Search over biaxial strain in the (001) plane for a set band gap in Al3GaIn2P2N4 (P1)

PBEsol calculations in GPAW 26.7.0 are used to find the biaxial strain in the (001) plane that gives Al3GaIn2P2N4 (P1) a band gap of 1.244 eV. A result within 0.020 eV counts as a match. PBE was used for the preceding structure relaxation. Runs are available only at 0, +1.2, +2.4 and +3.6 %.

Starting at +2.4 % gives a value of 1.049 eV. Too low. A single run cannot show the direction, so +1.2 % is tried next. It gives 1.232 eV. The result meets the target within the tolerance. No further runs are needed.